**LaLuAl2O6 (P4/mmm): locating the pressure that yields a chosen density**

For LaLuAl2O6 (P4/mmm), the pressure is sought at which the density equals 7.613 g/cm³ to within 0.008 g/cm³. The density is calculated with PBEsol using VASP 6.6.1. It should be recorded that runs were possible at 0, 1.5, 3 and 4.5 GPa and at no other settings.

A first calculation was made at 0 GPa. It gave 7.566 g/cm³. The present result is too low, and because pressure raises the density, the appropriate side of the range is clear. The next run, at 1.5 GPa, returned 7.618 g/cm³.

The run at 1.5 GPa gives 7.618 g/cm³, which satisfies the target. This concludes the search, which required two runs. Interpolation between the runs places exactly 7.613 g/cm³ near 1.36 GPa.